For Al5InWO12 (P1), the biaxial strain in the (001) plane is to be found at which the mean nearest-neighbour distance equals 1.8935 Å within 0.0007 Å. Runs are made with PBE in VASP 6.6.1. Only the settings -0.5, 0, +0.5 and +1 % can be used for runs.

A first calculation is made at 0 %, with the result 1.8954 Å.

The current value being too high, the next setting is taken on the side indicated by the fact that stretching a crystal usually moves its atoms apart. At -0.5 %, 1.8918 Å is found.

The results for -0.5 % and 0 %, two adjacent settings, bracket the target of 1.8935 Å, yet neither lies within the tolerance, so no setting can be given. Of the two, -0.5 % comes closest, with 1.8918 Å. The target is reached at about -0.26 % when a straight line is drawn between the two results.